Here, 14 crystals of space group R3m are candidates. One of them should have an elastic constant C12 of 81.0 GPa, within 4.0 GPa. The candidates are calculated one by one with MACE-MPA-0, using MACE 0.3.16.

Earlier calculations give the following values of mean nearest-neighbour distance for the candidates.

```
candidate    mean nearest-neighbour distance (Å)
InBAsN                                      1.86
Zn3Cd2Se2S3                                 2.45
TiBiO3                                      2.05
SiSn2Pb                                     2.68
AlGa3Sb3As                                  2.61
Mg2PCl                                      2.46
Mg2Zn3Se5                                   2.52
ZrSi4C5                                     1.93
Al2CS                                       2.04
Sn2Pb3Se4S                                  3.04
YSc2AlN4                                    2.22
Na2Li2SO                                    2.32
ZrHfSn2O6                                   2.09
InAgSO                                      2.48
```

Among crystals of space group R3m, a larger mean nearest-neighbour distance has mostly been found together with a lower elastic constant C12. The choice of candidates is guided by this. The first candidate is Al2CS. Its elastic constant C12 comes out as 88.5 GPa. The value is too high. The next candidate, TiBiO3, has a larger mean nearest-neighbour distance (2.05 Å). For it, 78.8 GPa is obtained. The target of 81.0 GPa is met by this crystal. The search stops here.